Finding a crystal with a target maximum zone-centre phonon frequency without LO shift among crystals that contain aluminium

This search runs through 12 crystals that contain aluminium, one PBE calculation in VASP 6.6.1 at a time, until a maximum zone-centre phonon frequency without LO shift of 705 cm⁻¹, within 20 cm⁻¹, turns up. We already know the mean atomic mass for all candidates. Here are the values.

```json
[
  {"candidate": "ScAlAu", "structure": "half-Heusler", "mean atomic mass (u)": 89.6},
  {"candidate": "TiAlCoCu", "structure": "P4mm", "mean atomic mass (u)": 49.3},
  {"candidate": "Al3Sb2As", "structure": "P3m1", "mean atomic mass (u)": 66.6},
  {"candidate": "Al2B3P5", "structure": "C2", "mean atomic mass (u)": 24.1},
  {"candidate": "ScAlGaN3", "structure": "I4mm", "mean atomic mass (u)": 30.6},
  {"candidate": "NbAl2Ni", "structure": "I4/mmm", "mean atomic mass (u)": 51.4},
  {"candidate": "Al2O3", "structure": "C2/m", "mean atomic mass (u)": 20.4},
  {"candidate": "Al4PN3", "structure": "P-43m", "mean atomic mass (u)": 22.6},
  {"candidate": "TiNbAlMo", "structure": "F-43m", "mean atomic mass (u)": 65.9},
  {"candidate": "Al2B3As5", "structure": "C2", "mean atomic mass (u)": 46.1},
  {"candidate": "Al3In2SbAs4", "structure": "Cm", "mean atomic mass (u)": 73.2},
  {"candidate": "ScAl3N4", "structure": "Pmm2", "mean atomic mass (u)": 22.7}
]
```

Earlier data on crystals that contain aluminium suggest that the mean atomic mass and the maximum zone-centre phonon frequency without LO shift move apart: a higher mean atomic mass mostly comes with a lower maximum zone-centre phonon frequency without LO shift. The choice of candidates follows this.

Al2O3 goes first, with a maximum zone-centre phonon frequency without LO shift of 806 cm⁻¹. That is too high, so we pick a crystal with a higher mean atomic mass: ScAlGaN3, with 30.6 u. It gives 698 cm⁻¹. With that, the search finds its crystal and ends.